# Finding the biaxial strain in the (111) plane that gives Mg2OsH6 (Fm-3m) the wanted band gap

We look for the biaxial strain in the (111) plane at which Mg2OsH6 (Fm-3m) has a band gap of 3.165 eV, within 0.008 eV, and run LDA (VWN) calculations in FLEUR to find it. All structures come from a prior relaxation with PBEsol. We pick the answer from -1.5, 0, +1.5 and +3 %, because those are the only settings we can run.

At 0 %, the first calculation yields 3.189 eV. This is too high, and one run does not show which way to go, so we try +1.5 % next. It gives 3.151 eV. We find no setting that hits 3.165 eV. The results for 0 % and +1.5 % sit on either side of it, both outside the tolerance. Of the two, +1.5 % is closer, with 3.151 eV. A straight line through both results crosses 3.165 eV near +0.9 %.